Finding a crystal with a chosen net spin moment per atom among crystals that contain ruthenium

The task is to find, among 10 crystals that contain ruthenium, a crystal whose net spin moment per atom is 0.238 μB within 0.040 μB. The calculations use r2SCAN in VASP 6.6.1. They are done one candidate at a time. The atomic positions and cells had already been relaxed with PBEsol. For each candidate, earlier calculations provide the density of states near the Fermi level. These values are collected below.

| candidate | structure | DOS within 0.2 eV of the Fermi level (states/eV per atom) |
|---|---|---|
| BaRuO3 | cubic perovskite | 0.2 |
| Sr2NbRuO6 | C2/m | 0.3 |
| CoNiPtRu3 | P4mm | 1.1 |
| Co3Rh3Ru2 | P3m1 | 1.0 |
| CoIr2Ru2 | R3m | 1.0 |
| Co5Ru | C2/m | 0.8 |
| Al5Ni2AgRu | Pmm2 | 0.5 |
| CoNiRu2 | P2/m | 1.1 |
| Co5NiRu2 | P4/mmm | 1.1 |
| CoCuRu2 | Pmm2 | 1.0 |

The trend holds within crystals that contain ruthenium. Earlier results link a higher density of states near the Fermi level to a larger net spin moment per atom in most cases. So the density of states near the Fermi level guides the choice.

First candidate: Sr2NbRuO6, with a net spin moment per atom of 0.100 μB.

Below the target, so we move to a higher density of states near the Fermi level. Al5Ni2AgRu (0.5 states/eV per atom) yields 0.173 μB.

Drawing a straight line through the last two results gives about 0.7 states/eV per atom for the density of states near the Fermi level. Of those left, Co5Ru (0.8 states/eV per atom) is nearest: 1.644 μB.

The search ends here without a match. From the results so far and the rule that guided the search, the wanted crystal should have a density of states near the Fermi level between 0.5 states/eV per atom and 0.8 states/eV per atom. None of the untried candidates has a density of states near the Fermi level in that range. The closest result was that of Al5Ni2AgRu, at 0.173 μB.